## Searching crystals that contain scandium for a target effective hole mass

We are looking among 14 crystals that contain scandium for one with an effective hole mass of 0.9 mₑ, give or take 0.1 mₑ. Candidates are calculated one by one with LDA in GPAW 26.7.0. All structures used here come from an earlier relaxation with PBEsol. The minimum direct gap for each candidate is already known from earlier calculations:

| candidate | minimum direct gap (eV) |
|---|---|
| ScInN2 (P3m1) | 1.198 |
| RbMg4ScAs4 (P2/m) | 0.496 |
| MgScSe2I (I-4m2) | 1.540 |
| ScAlGa2O6 (Cm) | 3.494 |
| ScAlN2 (P-4m2) | 2.812 |
| Sc3InO6 (Cm) | 3.644 |
| ScAlO3 (R3c) | 4.758 |
| ScAgO2 (P6_3/mmc) | 2.736 |
| Sc2AlGaSe6 (R3) | 1.191 |
| ScAuO2 (P6_3/mmc) | 1.885 |
| ScAl2InO6 (P-3m1) | 3.096 |
| ScTaO4 (Cmmm) | 2.486 |
| Sc2AlGaS6 (R3) | 1.751 |
| ScInN2 (R3m) | 1.354 |

Within crystals that contain scandium, the effective hole mass is mostly larger when the minimum direct gap is larger, based on earlier results. We lean on that here.

We start with ScTaO4. Its effective hole mass is 2.1 mₑ. Since the value is too high, we try ScInN2 (P3m1), which has a smaller minimum direct gap of 1.198 eV. Result: 0.5 mₑ. From the last two runs, a linear estimate suggests a minimum direct gap near 1.520 eV. MgScSe2I is closest among the rest at 1.540 eV, and it comes out at 1.2 mₑ. A straight line through the last two results puts the target at a minimum direct gap of about 1.393 eV. Of the crystals left, ScInN2 (R3m) comes nearest, at 1.354 eV, and it gives 0.9 mₑ. That matches the target of 0.9 mₑ, and the search ends with this crystal.